Adjustment of share of Te replaced by Se to meet a lattice parameter a specification for ZnTe (zinc blende)

To find the share of Te replaced by Se that brings the lattice parameter a of ZnTe (zinc blende) to 5.8822 Å (within 0.0200 Å), a series of PET-MAD-S 1.6 calculations was run in UPET. Only the following settings can be checked: 0, 25, 50, 75 and 100 %.

The first run, at 100 %, gives 5.6652 Å. Too low at the extreme setting means every candidate left lies on one side of it. The next run uses 50 % and returns 5.8901 Å. This lies within tolerance of the target of 5.8822 Å, and the search ends after two runs. For reference, interpolation gives about 51.8 % as the setting for exactly 5.8822 Å.